### Screening of crystals of space group Pmm2 that contain nickel by density

This section describes a search among 14 crystals of space group Pmm2 that contain nickel for a density of 8.98 g/cm³, with a tolerance of 0.20 g/cm³. Calculations are performed with PBE in VASP 6.6.1, one candidate at a time. The mean atomic mass of each candidate is already known and is listed in the following table.

```
candidate,mean atomic mass (u)
Ni3Au3Sn2,125.55
GaNi6Bi,78.86
NiMoSiGe,63.84
MnCo2Ni,57.87
Mn2CoNi,56.88
MnNi4PdPt2,98.29
NiCu5Sn2,76.73
Fe2Co2Ni7Pt,69.62
MnCoNi6,58.25
InNi6Bi,84.49
AlNi6Bi,73.52
LaYNi2C4,49.16
CoNiPt2,126.95
TiNi3Ru3W,88.87
```

Among crystals of space group Pmm2 that contain nickel, earlier results show that the density is mostly higher where the mean atomic mass is higher. The candidates are chosen with this in mind.

The calculation of NiMoSiGe is carried out first and gives 7.78 g/cm³. A higher mean atomic mass is sought in the next candidate because the last result lies below the target. This leads to NiCu5Sn2, with 76.73 u, which gives 8.92 g/cm³. The search is complete after two runs: NiCu5Sn2 gives 8.92 g/cm³, which meets the target of 8.98 g/cm³.